At which biaxial strain in its plane does GaTe (single layer) reach an electron affinity of 3.863 eV, to within 0.010 eV? This is settled by PBEsol calculations run in VASP. Available settings for the runs: -2.4, -1.2, 0, +1.2 and +2.4 %, and no others.

A first run is made at 0 % and gives 3.817 eV.

This falls short of the target, but a single result does not fix the direction, so the second calculation is placed at +1.2 %. It comes out at 3.862 eV. That is within tolerance, so the search stops here.